**Setting the strain normal to the plane of FeMoB2 (Pmc2_1) by adjusting the biaxial strain in the (100) plane**

The aim is to find the biaxial strain in the (100) plane giving FeMoB2 (Pmc2_1) a strain normal to the plane of 0.86 %, accurate to 0.20 %. Each run is a SevenNet-l3i5 calculation in SevenNet. The set of possible runs is fixed: -2, -1, +1 and +2 %.

Starting at -2 %, the result is 2.06 %.

The value so far is too high. Since a crystal that is stretched in a plane usually gets thinner across it, the next run moves to -1 %, which gives 1.00 %.

That is close enough to the target of 0.86 %, and the search stops after two runs.